### A target mean nearest-neighbour distance among crystals of 5 elements

We now seek, among 10 crystals of 5 elements, a crystal with a mean nearest-neighbour distance of 2.01 Å, allowing 0.04 Å. The mean nearest-neighbour distance is obtained with PBE in GPAW for one candidate after another.

For every candidate the mean atomic mass is already known, and the table below lists it.

```
candidate      structure  mean atomic mass (u)
NbWMo2Si4Ge4          P1                  72.6
Ta4NbVC2N4          P3m1                  79.0
Y3Sc2Al6InN12       P31m                  33.4
CsRbK2I2Br2        I-4m2                  88.8
ZrTiSnPbO6          Pmm2                  56.1
CsRbCaZnBr6        F-43m                  80.3
ZnCdHg3Te4Se          Cm                 136.9
BaSrCuTeO2          P4mm                  74.7
Ca2Mg2CdCuS6        P31m                  41.4
Zn3Hg3Te2Se3S       P31m                 110.2
```

Earlier results for crystals of 5 elements show that those with a higher mean atomic mass mostly have a larger mean nearest-neighbour distance. This guides the choice of the next candidate.

The search starts with NbWMo2Si4Ge4. Its mean nearest-neighbour distance is 2.66 Å.

The result lies above the target. We therefore turn to a crystal with a lower mean atomic mass, namely Y3Sc2Al6InN12 (33.4 u), and obtain 1.98 Å.

Since the result is within the tolerance, the search has found its crystal.